Using the unnamed code with LDA, we look for the strain along [100] under uniaxial stress at which the transverse strain of Al2GaInN4 (I-4) comes to 0.87 %, to within 0.09 %. At settings other than -2.4, -1.2, +1.2 and +2.4 %, no runs can be done.

At +1.2 %, the first run gives −0.43 %.
It is known that a crystal that is stretched in one direction usually shrinks across it. With the current value too low, that points to −1.2 %, and the run there gives 0.45 %.
From the last two results, a straight line suggests roughly −2.3 %. The nearest choice is −2.4 %, which gives 0.91 %.
The target of 0.87 % is met within the tolerance, and the search is complete after three runs.

All runs described above are listed below in the order in which they were made.

```json
[
  {"strain (%)": 1.2, "transverse strain (%)": -0.43},
  {"strain (%)": -1.2, "transverse strain (%)": 0.45},
  {"strain (%)": -2.4, "transverse strain (%)": 0.91}
]
```